**Finding a target formation energy among crystals of four elements**

Using PBEsol in GPAW, the formation energy was calculated for one candidate at a time, to find which of 13 crystals of four elements reaches -0.719 eV/atom, within 0.030 eV/atom.

The table lists the mean nearest-neighbour distance of the candidates, as obtained in earlier calculations.

| candidate | structure | mean nearest-neighbour distance (Å) |
|---|---|---|
| GaInCu2S4 | I-4 | 2.31 |
| Pd3PtRu2Si3 | Amm2 | 2.41 |
| In3BiTe4Se2 | Imm2 | 2.99 |
| KCo2SbAs | I4mm | 2.52 |
| TiVSiGe | Pmmm | 2.53 |
| Ba2NbSnO6 | Fm-3m | 2.20 |
| YZnAgP2 | P3m1 | 2.54 |
| InCuAgSn | Pmn2_1 | 2.69 |
| Nb4Al2CN | P-3m1 | 2.33 |
| Pd3Ir3Si2Ge | P-6 | 2.44 |
| CeIn3Cd2Rh | P-4m2 | 2.85 |
| CaHfCu7Hg3 | Pm | 2.56 |
| InCd2AuSe4 | I-42m | 2.60 |

The choice is guided by earlier results for crystals of four elements. In these, crystals with a larger mean nearest-neighbour distance mostly also have a higher formation energy.

A first calculation for Ba2NbSnO6 yields a formation energy of -2.563 eV/atom.

Below the target, so the search turns to a larger mean nearest-neighbour distance. For CeIn3Cd2Rh, with a mean nearest-neighbour distance of 2.85 Å, the result is -0.347 eV/atom.

A straight-line estimate through the last two results lands at a mean nearest-neighbour distance of about 2.74 Å. Since InCuAgSn, at 2.69 Å, is closest among the rest, it was run next and gave 0.072 eV/atom.

Contrary to the rule of thumb, InCuAgSn took the value further from the target. The mean nearest-neighbour distance is evidently not the only factor, so the search carries on. Since the value is too high, the next candidate should have a smaller mean nearest-neighbour distance. That is Pd3Ir3Si2Ge, at 2.44 Å, and it yields -0.472 eV/atom.

A straight line through the last two results puts the target at a mean nearest-neighbour distance of about 2.33 Å. Of the crystals left, Nb4Al2CN comes nearest (2.33 Å), and it gives -0.718 eV/atom.

This crystal is the one we were looking for, so the search stops here.